The question here is at which biaxial strain in the (001) plane the band gap of Ga3AlN4 (P-43m) reaches 2.12 eV, within 0.02 eV. It is answered with PBEsol calculations in VASP 6.6.1. For this question the available runs cover -2, -1, 0, +1 and +2 % only.

The opening run is made at 0 % and comes out at 2.32 eV. That is above the target, but one run alone does not reveal the direction to take. A second run at -2 % yields 2.38 eV. The value moved in the wrong direction, so the search turns around to +1 %, which yields 2.19 eV. A linear estimate from the last two results puts the target near +2.1 %, so the next run is at +2 %, the closest setting available, and gives 2.08 eV. This search does not end in a match. The results for the neighbouring settings +1 % and +2 % lie on either side of the target of 2.12 eV, each outside the tolerance. The nearer is +2 % at 2.08 eV. By linear interpolation, the target corresponds to about +1.6 %.